Find the biaxial strain in the (0001) plane for which the in-plane stress of WS2 (P6_3/mmc) is -6.021 GPa, to within 0.800 GPa. The in-plane stress comes from r2SCAN+D3(BJ)-ATM calculations in the unnamed plane-wave code. The available settings are -2.4, -1.2, +1.2 and +2.4 %. There are no runs at any other setting.

The first run is at -2.4 % and gives -8.097 GPa. We know that more stretching needs more tensile stress. With the current value too low, that points to -1.2 %, and the run there gives -3.878 GPa. Between -2.4 % and -1.2 % there is no further setting, and the target of -6.021 GPa lies between their results. Neither is close enough. The nearest is -2.4 % with -8.097 GPa, and a straight line through the two results crosses -6.021 GPa at about -1.8 %.